Finding the pressure that gives CoCu (Cmmm) a target maximum atomic spin moment

The search looks for the pressure that brings the maximum atomic spin moment of CoCu (Cmmm) to 1.54 μB within 0.01 μB, using vdW-DF-cx calculations in VASP 6.6.1. The structures were relaxed beforehand with PBEsol. Runs are possible only at 0, 5, 10 and 20 GPa.

Run 1 at 0 GPa: 1.59 μB. The first run used an end of the available range and gave a value above the target. Only settings on one side remain, so 5 GPa is run next. It gives 1.56 μB. The linear estimate from the last two runs is about 8.3 GPa. The next run uses the nearest available setting, 10 GPa, and gives 1.53 μB. That is close enough to 1.54 μB, and no further runs are made.